Determination of the biaxial strain in the (0001) plane that yields a target volume per atom in GaAlN2 (P3m1)

The question addressed here is at which biaxial strain in the (0001) plane the volume per atom of GaAlN2 (P3m1) reaches 10.80 Å³, within 0.02 Å³. It is answered by PET-OMAD-S calculations in UPET 0.3.1. The set of settings at which runs are possible is limited to -2.4, -1.6, -0.8 and 0 %.

Starting at 0 %, the calculation returns 10.93 Å³.

The current value is too high. It is known that stretching a crystal usually gives it more volume. The search therefore moves to −1.6 %, which yields 10.67 Å³.

Linear estimation from the last two results places the target near −0.80 %. The closest setting available is −0.8 %, where the value is 10.80 Å³.

Since this is within the tolerance, the search terminates here, having required three runs.